# Adjusting the pressure until H4C8N (P-1) has the wanted minimum direct gap

The task is to find the pressure at which H4C8N (P-1) has a minimum direct gap of 2.09 eV, within 0.01 eV. I use SCC-DFTB+LJ calculations in DFTB+ for it. These values use structures that I first relax with HSE06+D3. The available runs cover 0, 1, 2, 3 and 4 GPa, with nothing in between.

My first run is at 4 GPa. It gives 1.91 eV. A value below the target came from the very first run, which used an extreme setting. Only the settings on the opposite side are left, and 2 GPa is tried next, giving 2.00 eV.

From the last two runs, a linear estimate gives about 0.0 GPa. The nearest available setting is 0 GPa, and there I get 2.09 eV. It falls within the tolerance, which ends the search after three runs.